Aim: among 12 crystals that contain tungsten, find one with a minimum direct gap of 1.86 eV (tolerance 0.05 eV). Each candidate is calculated in turn with GLLB-SC, using GPAW 26.7.0. All crystal structures had first been relaxed with rev-vdW-DF2.

Known mean atomic mass for all candidates:

| candidate | mean atomic mass (u) |
|---|---|
| WMoTe4 (P-3m1) | 131.70 |
| WMoO6 (Pm) | 46.97 |
| WS2 (P6_3/mmc) | 82.65 |
| W2Te3Se (P3m1) | 138.24 |
| WMoTe2Se2 (P-6m2) | 115.49 |
| W4Te7Se (P3m1) | 142.29 |
| W2SeS3 (P2_1/m) | 90.47 |
| WMoTe3Se (C2/m) | 123.59 |
| WSe2 (P6_3/mmc) | 113.93 |
| W2Mo2TeSe7 (Pm) | 103.33 |
| W4Se7S (P3m1) | 110.02 |
| WMoTe2Se2 (P3m1) | 115.49 |

Within crystals that contain tungsten, earlier results suggest that a higher mean atomic mass mostly means a smaller minimum direct gap. Candidates picked with that in mind.

Started with W2Te3Se. Its minimum direct gap comes out at 1.13 eV.

Result below target. Next candidate W4Se7S, whose mean atomic mass of 110.02 u is lower. It gives 1.36 eV.

The last two results, joined by a straight line, meet the target at a mean atomic mass of about 48.67 u. Of the remaining crystals, WMoO6 (46.97 u) is closest. It gives 3.70 eV.

A straight line through the last two results puts the target at a mean atomic mass of about 96.55 u. Nearest of those left is W2SeS3, at 90.47 u, and it gives 1.84 eV.

Match found: this is the crystal that was looked for. Search closed.